Our question concerns HfSiO4 (Cmmm): which pressure yields a density of 7.49 g/cm³ within 0.01 g/cm³? We proceed by running MACE-MPA-0 calculations in MACE. Since calculations could be done at 0, 1.5, 3 and 4.5 GPa only, the question must be answered among these values.

We begin at 0 GPa and obtain 7.35 g/cm³. At present the result is too low. We know that pressure raises the density, and this points towards 1.5 GPa. That setting gives 7.40 g/cm³. A linear estimate based on the last two results gives about 4.2 GPa. The closest setting available is 4.5 GPa, and there the result is 7.49 g/cm³. Since this is within the tolerance of the target value, the search is complete after three runs.